Tuning the maximum atomic spin moment of NbCrSiC (R3m) by biaxial strain in the (0001) plane

The biaxial strain in the (0001) plane that brings the maximum atomic spin moment of NbCrSiC (R3m) to 0.18 μB ± 0.01 μB is sought, using PBEsol in Quantum ESPRESSO 7.5. Calculations can be set up at -2.4, -1.6, -0.8 and 0 % and at no other settings.

Run 1 is at 0 %: 0.32 μB. The first run already used a setting at the end of the range, and its value came out too high. That leaves only the settings on one side of it, so the next run uses -1.6 %. It gives 0.21 μB. A straight-line estimate gives about -2.04 %. The nearest setting, -2.4 %, yields 0.18 μB. That meets the target within the tolerance. The search stops here after three runs.